Biaxial strain in the (0001) plane as a control on the strain normal to the plane of Ti4ZnSnN2 (P-6m2)

This exercise finds the biaxial strain in the (0001) plane giving Ti4ZnSnN2 (P-6m2) a strain normal to the plane of 0.677 %, within 0.070 %. All runs are PET-OMAD-S calculations in UPET. The calculations can be set up for the following settings and no others: -1, -0.5, +0.5 and +1 %.

We start at −0.5 % and obtain 0.352 %. It is known that a crystal that is stretched in a plane usually gets thinner across it. The value so far is too low, so the next run uses −1 %, with a result of 0.653 %. The value is close enough to the target, so the search ends after two runs.